For Rh (fcc), the volume per atom depends on the biaxial strain in the (110) plane. Runs with r2SCAN in the unnamed plane-wave code are used to find where it equals 13.934 Å³, within 0.040 Å³. Runs are possible at -2, -1, 0, +1 and +2 % and at no other setting.

Starting at +2 %, we obtain 14.115 Å³. At this stage the value is too high. Because stretching a crystal usually gives it more volume, the search moves to 0 %. The result is 13.713 Å³.

A straight line through the last two runs reaches the target at about +1.1 %. The nearest available setting is +1 %, and it gives 13.911 Å³. The result falls within the tolerance around the target. The search is complete after three runs.